# Which of the crystals of space group P-31m that contain oxygen has the required effective electron mass?

Which of 10 crystals of space group P-31m that contain oxygen has an effective electron mass of 0.323 mₑ, to within 0.004 mₑ? The effective electron mass is calculated with PBEsol in GPAW 26.7.0, one candidate at a time. The following table lists the minimum direct gap of the candidates, as found in earlier calculations.

| candidate | minimum direct gap (eV) |
|---|---|
| SrAs2O6 | 3.782 |
| CaPbSb4O12 | 2.845 |
| MgPbSb4O12 | 2.538 |
| CdPbSb4O12 | 2.275 |
| PbSb2O6 | 2.391 |
| ZnPbSb4O12 | 2.196 |
| SrBi2O6 | 1.659 |
| SrSb2O6 | 3.368 |
| SrPbSb4O12 | 2.879 |
| BaSb2O6 | 3.281 |

Previous results for crystals of space group P-31m that contain oxygen suggest that a larger minimum direct gap generally accompanies a larger effective electron mass. The choice of candidate is guided by this. The first candidate is SrSb2O6, whose effective electron mass comes out at 0.402 mₑ. That is too high, so we turn to a crystal with a smaller minimum direct gap: ZnPbSb4O12, whose minimum direct gap is 2.196 eV. It gives 0.322 mₑ. This is the crystal that meets the target of 0.323 mₑ, and we stop after two runs.